The question was which of 9 crystals of space group R3m had a band gap of 2.0 eV, within 0.1 eV. We calculated the band gap one candidate at a time, with r2SCAN in the unnamed plane-wave code.

The table shows the formation energy of the candidates, as found in earlier calculations.

```
candidate     formation energy (eV/atom)
LiInTe2                          −0.7169
AlIn4Sb3N2                        0.1591
ZnBe3Te2S2                       −0.7144
Zn5Cd2S7                         −0.9207
Nb2Si3Sn2C3                       0.3584
Zn3Be2Te3Se2                     −0.6104
In2PN                            −0.0373
ZrSiC2                           −0.1006
Zn2Cd2HgS5                       −0.7392
```

Among crystals of space group R3m, a higher formation energy had mostly gone with a smaller band gap in earlier results. We used this to choose.

1. The first candidate was Nb2Si3Sn2C3. Its band gap came out as 0.0 eV.
2. That was too low. So a crystal with a lower formation energy came next: LiInTe2, with −0.7169 eV/atom. It gave 0.4 eV.
3. Below the target. A crystal with a lower formation energy was needed. We took Zn5Cd2S7 (−0.9207 eV/atom), which gave 2.0 eV.

This was the one. It met the target of 2.0 eV, and the search ended after three runs.